For Fe9CoPd2 (P4/mmm), the biaxial strain in the (001) plane giving a density of 8.543 g/cm³ within 0.004 g/cm³ is located by calculations with PET-OMat-S in UPET. Calculations are available only at the following settings: -0.75, 0, +0.75 and +1.5 %.

A first calculation at 0 % gives 8.572 g/cm³. It is known that stretching a crystal usually lowers its density. As the value was too high, the search moved to +1.5 %, and the result was 8.517 g/cm³. A linear estimate based on the last two runs points to about +0.79 %, and the nearest available setting, +0.75 %, yields 8.544 g/cm³. The result agrees with the target of 8.543 g/cm³ within the tolerance, so no further runs were made.